The question here is which of 10 crystals of three elements has a maximum zone-centre phonon frequency without LO shift of 729.95 cm⁻¹, to within 20.00 cm⁻¹. We calculate the maximum zone-centre phonon frequency without LO shift for one candidate at a time with r2SCAN in the unnamed plane-wave code.

The table below lists the bulk modulus for each candidate, taken from earlier calculations.

| candidate | structure | bulk modulus (GPa) |
|---|---|---|
| LiAgGe | P6_3/mmc | 65 |
| HfMoC | P3m1 | 222 |
| GaCuO2 | R-3m | 175 |
| TaNbC2 | P-4m2 | 226 |
| SrCu2N2 | P2/m | 84 |
| HfTi2C3 | I4/mmm | 249 |
| CuAuSn2 | P-3m1 | 90 |
| Co3IrSi4 | R3 | 249 |
| Ni2SeS | P-6m2 | 134 |
| GeSnO4 | P2_1/c | 252 |

For crystals of three elements, previous results suggest that the maximum zone-centre phonon frequency without LO shift is usually higher when the bulk modulus is higher. This steers the search.

For CuAuSn2, the first candidate, the calculated maximum zone-centre phonon frequency without LO shift is 203.88 cm⁻¹.

Too low, then, so we look for a higher bulk modulus and pick GeSnO4 (252 GPa). The result is 802.83 cm⁻¹.

The linear estimate from the last two results is a bulk modulus of about 232 GPa. The closest remaining candidate is TaNbC2, at 226 GPa, which gives 720.63 cm⁻¹.

The result meets the target of 729.95 cm⁻¹, so this is the crystal we wanted.